# The isotopically pure lattice thermal conductivity at 300 K of BN (P6_3/mmc) as a function of pressure: work so far

For BN (P6_3/mmc), the task is to tune the pressure until the isotopically pure lattice thermal conductivity at 300 K is 283 W/(m K), within 6 W/(m K). Each setting is calculated with rev-vdW-DF2 in VASP. Only the settings 0, 2, 4 and 8 GPa are available for runs.

Our first calculation was done at 2 GPa. It gives 318 W/(m K). This is too high. A single run says nothing about which way the value moves, so we tried 8 GPa as well and got 408 W/(m K).

From a linear estimate through the last two points, the target lies near -0.3 GPa. We ran the closest available setting, 0 GPa, and obtained 279 W/(m K). That meets the target of 283 W/(m K) within the tolerance, which ends the search after three runs.